Finding a target formation energy among crystals that contain tin

Out of 11 crystals that contain tin, we look for a crystal whose formation energy comes to −0.42 eV/atom, allowing 0.09 eV/atom. Its formation energy is computed candidate by candidate with SevenNet-0 in SevenNet 0.13.0.

The table below lists, for each candidate, the volume per atom obtained in earlier calculations.

```
candidate   structure  volume per atom (Å³)
MgZnSn2As4       Ama2                  27.6
SnO2         I4_1/amd                  14.2
SnTeO4           Cmmm                  13.6
MnWSn        P6_3/mmc                  17.0
LaCeCu2Sn2      P-3m1                  24.0
LaNbSn2O6      P4/mmm                  16.4
GeSnO4         I4_1md                  11.2
InSn3           I-42d                  28.8
SrCaZrSnO6       P4mm                  14.3
CaTiSnPbO6        I-4                  12.7
Sn4Se3S5           Cm                  25.9
```

For crystals that contain tin, earlier results suggest that the volume per atom and the formation energy tend to rise together: a larger volume per atom mostly comes with a higher formation energy. This guides the choice of candidates. For the first candidate, InSn3, the formation energy is found to be 0.01 eV/atom. Being above the target, the result points toward a smaller volume per atom, so we calculate Sn4Se3S5 (25.9 Å³) and find −0.37 eV/atom. With that, the search is over, since this crystal matches the target within the tolerance after two runs.